Tuning the density of HfZn2SnO6 (R3) by biaxial strain in the (11-20) plane

We search for the biaxial strain in the (11-20) plane at which the density of HfZn2SnO6 (R3) reaches 7.40 g/cm³ within 0.01 g/cm³, computing each run with PBE in SIESTA. The setup permits runs at -0.8, 0, +0.8 and +1.6 %. No intermediate or further settings enter the calculation.

At 0 %, the first calculation yields 7.33 g/cm³.

The current value is too low. Since stretching a crystal usually lowers its density, the search moves to -0.8 %, which gives 7.40 g/cm³.

That meets the tolerance, so no further run is needed.